To find which of 11 crystals that contain hafnium reaches a density of 6.55 g/cm³ within 0.20 g/cm³, the candidates are calculated in turn with PBEsol in CP2K 2026.2. For all candidates, the mean atomic mass is available before the search begins. The values are as follows.

```
candidate	structure	mean atomic mass (u)
HfTi2SiO8	Immm	36
HfTi2VSi8	C222	46
ZrHfSe2S2	C2	82
Hf3SnO8	P2	65
HfRh3	Cu3Au type	122
Ba2HfTiO6	P4mm	60
HfO2	fluorite	70
HfO2	Pbca	70
CaHfO3	cubic perovskite	53
HfTi3O8	C2/m	38
HfTiRu2N2	Pm	76
```

Among crystals that contain hafnium, a higher mean atomic mass has mostly gone with a higher density in earlier results. This trend guides the choice of candidates. For the first candidate, HfO2 (fluorite), the calculation gives 11.15 g/cm³. Since the value is too high, a candidate with a lower mean atomic mass is chosen next. This is HfTi2SiO8, whose mean atomic mass is 36 u, and its result is 5.83 g/cm³. By a straight line through the two latest results, the target lies near a mean atomic mass of 41 u. So next is HfTi3O8, at 38 u: 5.74 g/cm³. The value for HfTi3O8 went in the wrong direction, despite what the mean atomic mass suggested. The mean atomic mass alone does not fix the result, so the search carries on. Because the value is too low, the search turns to HfTi2VSi8, which has a higher mean atomic mass (46 u). The calculation gives 5.42 g/cm³. The calculation for HfTi2VSi8 did not follow the rule of thumb and moved away from the target. This means the mean atomic mass does not account for everything, and further candidates are tried. Since the value is too low, a candidate with a higher mean atomic mass is chosen next. This is CaHfO3, whose mean atomic mass is 53 u, and its result is 6.66 g/cm³. The search is complete after five runs, because this crystal matches the target within the tolerance.